# Finding the biaxial strain in the (0001) plane that gives LaCoO3 (R-3c) a target volume per atom

At which biaxial strain in the (0001) plane does the volume per atom of LaCoO3 (R-3c) reach 10.822 Å³, within 0.010 Å³? This is answered here by calculations with MS2 in VASP. For reference, the available settings are -1, -0.5, 0, +0.5 and +1 %, and no others.

At 0 %, the first calculation yields 10.950 Å³.

It is known that stretching a crystal usually gives it more volume. With the current value too high, the next setting to try is -1 %, which yields 10.818 Å³.

With this, the target of 10.822 Å³ is reached within the tolerance, and no further runs are needed.

For reference, interpolating the results gives about -0.970 % as the setting for exactly 10.822 Å³.